Selecting one of the crystals that contain magnesium by its maximum zone-centre phonon frequency without LO shift

Which of 13 crystals that contain magnesium has a maximum zone-centre phonon frequency without LO shift of 511.13 cm⁻¹, within 20.00 cm⁻¹? The maximum zone-centre phonon frequency without LO shift is calculated for one candidate at a time, with SevenNet-l3i5 in SevenNet 0.13.0.

The table lists the candidates with their volume per atom. The values come from earlier calculations.

```
candidate    structure  volume per atom (Å³)
MgTa2SnO8         Amm2                 14.18
CaMg2HgSe4         R3m                 23.42
Mg4MnS5           P3m1                 22.81
MgAl4SnO8        F-43m                 10.89
MgNb2Pb3O9       P-3m1                 13.75
Mg6FeNiO8        Fm-3m                  9.71
Mg7Te2Se2S3       Imm2                 27.02
MgGeO3            Pnma                  9.55
Mg2SnPF3        P4/mmm                 17.85
Mg2Cu2SeS3        P3m1                 21.13
Mg5ZnSe6            R3                 26.50
Mg2ZrTiO6       P4/mmm                 12.70
Mg3Al2S6            R3                 23.64
```

The search was guided by earlier results for crystals that contain magnesium. In these, the maximum zone-centre phonon frequency without LO shift is mostly lower where the volume per atom is larger.

The search begins with Mg7Te2Se2S3, which gives 341.67 cm⁻¹. The result is too low. The next crystal, Mg4MnS5, has a smaller volume per atom of 22.81 Å³. It yields 383.35 cm⁻¹. The last two results define a straight line. It reaches the target near a volume per atom of 9.90 Å³. Mg6FeNiO8, with 9.71 Å³, is closest. It yields 500.70 cm⁻¹. This crystal is the one sought. The search needed three runs in total.